At which share of Gd replaced by Y does the lattice parameter b of GdScO3 (Pnma) reach 7.9439 Å? We allow a tolerance of 0.0020 Å and find the answer with HSE06 calculations in the unnamed code. We cannot choose any setting we like here. The only ones we can run are 0, 25, 50, 75 and 100 %.

The first run, at 50 %, gives 7.9339 Å. So far the value is too low. To learn which way to move, we need a second point, and we take it at 75 %. The result is 7.9258 Å. The last two runs define a straight line, and that line reaches the target near 19 %. The closest setting on offer is 25 %. It gives 7.9432 Å. We have reached 7.9439 Å within the tolerance, and the search ends here.